Calculations with PBE in VASP 6.6.1 serve to locate the share of S replaced by Se at which Cd3CoS4 (Amm2) reaches a lattice parameter a of 4.1923 Å, within 0.0040 Å. The available settings were limited to 0, 25, 50, 75 and 100 %.

The first run, at 0 %, gives 4.0645 Å. Starting at the edge of the range produced a result that was too low. The search therefore continues on the one remaining side with 25 %, for which the calculation gives 4.1125 Å.

Drawing a straight line through the last two results puts the target at about 67 %. Of the available settings, 75 % is nearest, and it gives 4.1922 Å. This is within the tolerance, and the search ends after three runs.